Target: a density of 11.321 g/cm³, within 0.300 g/cm³, among 10 crystals with the half-Heusler structure. Each candidate is calculated separately with rev-vdW-DF2 in CP2K. Known mean atomic mass for all candidates:

```json
[
  {"candidate": "TiPdGe", "mean atomic mass (u)": 76},
  {"candidate": "LuNiBi", "mean atomic mass (u)": 148},
  {"candidate": "TiNiSn", "mean atomic mass (u)": 75},
  {"candidate": "NbRuSi", "mean atomic mass (u)": 74},
  {"candidate": "LiGaC", "mean atomic mass (u)": 30},
  {"candidate": "LuPdBi", "mean atomic mass (u)": 163},
  {"candidate": "LiZnP", "mean atomic mass (u)": 34},
  {"candidate": "LiAuSb", "mean atomic mass (u)": 109},
  {"candidate": "LiMgP", "mean atomic mass (u)": 21},
  {"candidate": "AlCuIr", "mean atomic mass (u)": 94}
]
```

For crystals with the half-Heusler structure, previous results show the density is mostly higher where the mean atomic mass is higher. We use this to pick the next candidate.

I started with LiMgP, which gives a density of 1.917 g/cm³. Too low. Going to a higher mean atomic mass, I picked LuPdBi (163 u), which gives 11.077 g/cm³. That matches the target of 11.321 g/cm³, and the search is done after two runs.